## Screening point defects in crystals that contain germanium by maximum gap near the Fermi level

Using VASP 6.6.1 at the PBE level, we looked for a crystal among 13 point defects in crystals that contain germanium whose maximum gap near the Fermi level is 2.501 eV, within 0.100 eV, one calculation at a time. From earlier calculations, the candidates have the following distances to the site's neighbours:

| candidate | crystal structure | defect | mean distance to neighbours (Å) |
|---|---|---|---|
| In2Ge2O7 | Fd-3m | Pb-doped, cell of 44 atoms | 2.291 |
| MgZnGeO4 | C2/m | 4.17% N | 1.788 |
| Si3Ge3N8 | R-3m | Sb-doped, cell of 28 atoms | 2.019 |
| GeC7 | P-43m | Si-doped, cell of 64 atoms | 1.767 |
| Si5Ge | C2/m | Sb-doped, cell of 24 atoms | 2.599 |
| Si3GeO8 | P2/m | Al-doped, cell of 48 atoms | 1.885 |
| SiGeSnN4 | Pm | Sb-doped, cell of 28 atoms | 2.051 |
| Si7Ge3 | R3m | B-doped, cell of 30 atoms | 2.118 |
| CdCu2GeS4 | Pmn2_1 | P-doped, cell of 32 atoms | 2.323 |
| SiGe5N8 | Pm | 6.25% O | 1.914 |
| Ge3N4 | Fd-3m | Sb-doped, cell of 28 atoms | 2.078 |
| HfGeSn2N4 | Cm | Al-doped, cell of 32 atoms | 1.909 |
| MgGeBr6 | – | Sn-doped, sheet, cell of 32 atoms | 2.659 |

Earlier results for point defects in crystals that contain germanium suggest that the maximum gap near the Fermi level is mostly smaller where the distance to the site's neighbours is larger, and the search uses this as a guide. The search starts with SiGe5N8 with 6.25% O, giving 1.603 eV. The value is too low, so the next candidate, Si-doped GeC7, has a smaller distance to the site's neighbours (1.767 Å). It yields 2.439 eV. So this is the one, and the search is complete after two runs.